We looked for the strain along [110] under uniaxial stress at which the uniaxial stress of InTe (rock salt) comes to -0.73 GPa, allowing a tolerance of 0.07 GPa. Each run used PET-MAD-S 1.6 in UPET. Bear in mind that we can only look at -2, -1, +1 and +2 %, since those are the settings for which runs can be done here.

The search begins at +2 %, which gives 0.61 GPa.

The value so far is too high. Since more stretching needs more tensile stress, the next setting to try is +1 %, which gives 0.30 GPa.

A straight line through the last two runs reaches the target at about -2.3 %. The nearest available setting is -2 %, which gives -0.78 GPa.

That meets the target within the tolerance, which ends the search after three runs.